### Target density for MoSnO5 (Amm2): search over pressure

At which pressure does the density of MoSnO5 (Amm2) come to 5.402 g/cm³, within 0.020 g/cm³? Calculations with LDA in CP2K are used to answer this. Calculations are available only at the following settings: 0, 5, 10 and 15 GPa.

At 15 GPa, the first run yields 5.528 g/cm³. It is known that pressure raises the density. As the value was too high, the search moved to 5 GPa, and the result was 5.285 g/cm³. A linear estimate based on the last two runs points to about 9.8 GPa, and the nearest available setting, 10 GPa, yields 5.411 g/cm³. This meets the target within the tolerance. In total, three runs were needed.